Search over share of P replaced by Sb for a target lattice parameter a of GaP (zinc blende)

It is to be determined at which share of P replaced by Sb the lattice parameter a of GaP (zinc blende) is 5.80 Å, with a tolerance of 0.03 Å. PET-MAD-S 1.6 calculations in UPET 0.3.1 are used for this. The runs are limited to 0, 25, 50, 75 and 100 %, and no other settings can be calculated.

A first run was made at 100 %, giving 6.14 Å. Since the first run, at an extreme setting, gave a value that was too high, the settings on one side only are left. The next run is made with 75 %, giving 5.97 Å.

Drawing a straight line through the last two results gives about 50 % for the target. At 50 %, the nearest setting available, 5.80 Å was found. The value is accepted, since it falls within the tolerance of the target. The search ends after three runs.